# In search of the right biaxial strain in the (100) plane: the volume per atom of MnCdTe2 (Pmmm)

Calculations with CHGNet 0.3.0, performed in the chgnet package, are used to locate the biaxial strain in the (100) plane at which MnCdTe2 (Pmmm) has a volume per atom of 26.742 Å³, within 0.030 Å³. Within this study, a crystal can be computed at -2, -1, 0, +1 and +2 % only.

Starting at 0 % gives a value of 27.090 Å³.

It is well established that stretching a crystal usually gives it more volume. As the current result was too high, the setting -2 % was the sensible next choice, and it returned 26.761 Å³. With this result inside the tolerance, the search is complete after two runs.